### Share of N replaced by As needed for a given lattice parameter a in AlIn2N3 (Cmc2_1)

Runs with PET-MAD-S 1.6 in UPET 0.3.1 are used to find the share of N replaced by As at which AlIn2N3 (Cmc2_1) reaches a lattice parameter a of 3.872 Å. A deviation of up to 0.040 Å is accepted. Calculations can be done for 0, 33.3, 50, 83.3 and 100 % and for no other setting.

A run at 0 % comes first. It gives 3.370 Å. The first run sat at the edge of the available settings. Its value came out too low. All remaining candidates lie on one side, and 33.3 % is next. It yields 3.438 Å.

Not far enough yet. Continuing in the same direction to 50 % gives 3.849 Å. This result meets the target. The search stops after three runs.